At which pressure does the minimum direct gap of Ba2Sn3PbO9 (P4/mmm) reach 1.903 eV, to within 0.030 eV? Calculations with PBE in CP2K can answer that. Structural relaxation was done beforehand, with r2SCAN. The search is confined to 0, 2.5, 5, 7.5 and 10 GPa, as these are the only settings at which runs can be made.

At 0 GPa, the starting point, the result is 1.486 eV. A shortfall at the very edge of the range tells us where not to look. The search therefore continues on the one remaining side with 2.5 GPa, which returns 1.660 eV. Going by a straight line through the last two runs, the target should be near 6.0 GPa. The nearest setting, 5 GPa, produces 1.826 eV. Heading the right way but not yet there, the next calculation goes on to 7.5 GPa. It returns 1.984 eV. No available setting hits the target. Between the neighbouring settings 5 GPa and 7.5 GPa, the results bracket 1.903 eV without either being close enough. Of the pair, 5 GPa comes nearest, at 1.826 eV. Drawing a straight line between the two results suggests the target would be met at about 6.2 GPa.